## Finding the pressure that gives InNiAu2Sn (P3m1) a set lattice parameter a

We want to find the pressure at which the lattice parameter a of InNiAu2Sn (P3m1) reaches 4.446 Å, within 0.004 Å. We answer this with calculations using PBE in VASP 6.6.1. Only the following settings are possible for the runs: 0, 1.5, 3 and 4.5 GPa.

We start at 0 GPa. The result is 4.496 Å. The value so far is too high. We know that pressure usually shortens the lattice parameters. So the next run used 3 GPa. It gave 4.447 Å. So the target of 4.446 Å is met within the tolerance. It took two runs.